# Strain along [11-20] under uniaxial stress as a handle on the transverse strain of HfTi4CN4 (R3m)

The task is to find the strain along [11-20] under uniaxial stress that brings the transverse strain of HfTi4CN4 (R3m) to -0.499 %, within 0.050 %, using PET-MAD-S 1.6 in UPET. Here the choice is fixed in advance: a run is possible at -2, -1, +1 and +2 % and at no other setting.

First we try -1 %, which gives 0.255 %. With the value too high, and given that a crystal that is stretched in one direction usually shrinks across it, the next setting to try is +2 %. It gives -0.503 %.

So +2 % is our answer, with -0.503 %, found in two runs. If we interpolate between the runs, we'd hit exactly -0.499 % at roughly +1.98 %.